The question here is which strain along [010] under uniaxial stress gives MoO3 (P2_1/m) a minimum direct gap of 2.562 eV, within 0.005 eV, and we settled it with rev-vdW-DF2 calculations in VASP. The available runs are restricted to -0.5, 0, +0.5 and +1 %, and intermediate settings were not computed.

Starting at 0 %, we obtain 2.634 eV.

Since the value is too high and one run cannot tell which way to go, we checked +1 % as well and found 2.560 eV. That is close enough to the target, 2.562 eV, and the search stops here after two runs.